Which pressure gives Be2PtRu (P4/mmm) a volume per atom of 10.79 Å³, within 0.02 Å³? Runs with PBEsol in the unnamed code settle this. The runs are restricted to 0, 2, 4, 6 and 8 GPa, and no other settings are available.

At 8 GPa the result is 10.46 Å³. The current result is too low. Given that pressure lowers the volume per atom, 4 GPa is the sensible next choice, and it yields 10.62 Å³.

A straight line through the last two runs reaches the target at about −0.3 GPa. The nearest available setting is 0 GPa, which gives 10.80 Å³. The result agrees with the target of 10.79 Å³ within the tolerance, so no further runs are needed.